Our task is to find the pressure at which Na2O (antifluorite) has an entropy at 298 K of 23.7 J/(K·mol of atoms), within 0.2 J/(K·mol of atoms). Calculations with PBEsol, run in VASP, will answer it. The choice is restricted to 0, 2.5, 5 and 7.5 GPa, since these are the only settings at which a run can be made.

The first run, at 0 GPa, gives 25.1 J/(K·mol of atoms). Starting at an end of the range gave a value that was too high. That leaves a single direction to search in, and the next choice is 2.5 GPa. It yields 23.6 J/(K·mol of atoms). This is within the tolerance, and the search ends here after two runs. For exactly 23.7 J/(K·mol of atoms), interpolation between the runs suggests a setting of about 2.33 GPa.